We search 11 crystals of two elements for one whose minimum direct gap equals 1.42 eV within 0.20 eV. Each candidate requires a calculation with rSCAN, carried out in Quantum ESPRESSO. The crystal structures had been relaxed with r2SCAN+D3(BJ) before these calculations.

The following table gives the known mean atomic mass of every candidate.

```json
[
  {"candidate": "CuI", "structure": "P-3m1", "mean atomic mass (u)": 95.2},
  {"candidate": "BeCl2", "structure": "Ibam", "mean atomic mass (u)": 26.6},
  {"candidate": "TiS3", "structure": "P2_1/m", "mean atomic mass (u)": 36.0},
  {"candidate": "BeCl2", "structure": "fluorite", "mean atomic mass (u)": 26.6},
  {"candidate": "ZrS3", "structure": "P2_1/m", "mean atomic mass (u)": 46.9},
  {"candidate": "TiBr4", "structure": "C2/c", "mean atomic mass (u)": 73.5},
  {"candidate": "CuI", "structure": "rock salt", "mean atomic mass (u)": 95.2},
  {"candidate": "H2S", "structure": "P4_2nm", "mean atomic mass (u)": 11.4},
  {"candidate": "CuI", "structure": "wurtzite", "mean atomic mass (u)": 95.2},
  {"candidate": "H2O", "structure": "P4_2nm", "mean atomic mass (u)": 6.0},
  {"candidate": "HfS3", "structure": "P2_1/m", "mean atomic mass (u)": 68.7}
]
```

In earlier results for crystals of two elements, the mean atomic mass and the minimum direct gap mostly move in opposite directions: a higher mean atomic mass goes with a smaller minimum direct gap. This is used to select the next candidate.

The search opens with BeCl2 (fluorite). Its minimum direct gap is 2.65 eV. Too high. We move to a higher mean atomic mass and take ZrS3, whose mean atomic mass is 46.9 u. The result is 1.56 eV. The result falls within the tolerance, and the search among the crystals stops here after two runs.